# Matching a target defect formation energy within hydrogen interstitials in crystals that contain tellurium

Question: which of 9 hydrogen interstitials in crystals that contain tellurium has a defect formation energy of 0.428 eV, within 0.060 eV? The defect formation energy is calculated with MACE-MPA-0 in MACE, one candidate at a time. The table lists the maximum shift of a host atom of each candidate, as known from earlier calculations.

```
candidate,crystal structure,defect,max. shift of a host atom (Å)
Tl2HgSiTe4,I-42m,"H interstitial, cell of 33 atoms",1.020
In4Te3O3,Cm,"H interstitial, cell of 31 atoms",0.516
MgZn3Te4,P-43m,"H interstitial, cell of 33 atoms",0.769
CaPbTe2,P4/mmm,"H interstitial, cell of 33 atoms",0.404
ZnCdTe2,P3m1,"H interstitial, cell of 37 atoms",0.694
Sc2Ni2SnTe,R3m,"H interstitial, cell of 25 atoms",0.110
LiInTe2,I-42d,"H interstitial, cell of 33 atoms",0.384
ScInTe2,R3m,"H interstitial, cell of 29 atoms",0.282
Nb5Te4,I4/m,"H interstitial, cell of 28 atoms",0.161
```

The choice is guided by earlier results for hydrogen interstitials in crystals that contain tellurium: a larger maximum shift of a host atom has mostly come with a higher defect formation energy.

The H interstitial in LiInTe2 comes first. Its defect formation energy is 0.825 eV. To come down, the next choice is the H interstitial in ScInTe2, whose maximum shift of a host atom of 0.282 Å is smaller. It gives 0.448 eV. With 0.448 eV, the H interstitial in ScInTe2 meets the target of 0.428 eV after two runs.